The aim is to find the share of As replaced by P that brings the lattice parameter c of AlGa3SbAs3 (Pmm2) to 5.725 Å, within 0.002 Å. This is done by a sequence of calculations with GFN1-xTB in tblite 0.8.0. The settings open to calculation are restricted to 0, 33.3, 66.7 and 100 %.

A value of 5.729 Å results from the first run, at 66.7 %. The value obtained is too high. To establish which way to go, a further run is carried out at 0 %, which yields 5.813 Å. The direction of the last step must be reversed, and the run at 100 %, on the other side, gives 5.724 Å. The tolerance is thereby met, and no further runs are needed.